Which biaxial strain in the (001) plane gives NaBF4 (Cmcm) a band gap of 8.635 eV, within 0.009 eV? We address this with r2SCAN calculations in VASP. We used structures relaxed previously with PBE. Calculations are available only at -1, 0, +1 and +2 %.

The initial setting is 0 %. It yields 8.752 eV.

This value is too high. One run does not show the direction, so we try +1 %. It gives 8.694 eV.

Fitting a straight line to the last two points gives roughly +2.0 %. The nearest setting we can use is +2 %. It returns 8.638 eV.

The search is complete after three runs, as this result lies within the tolerance.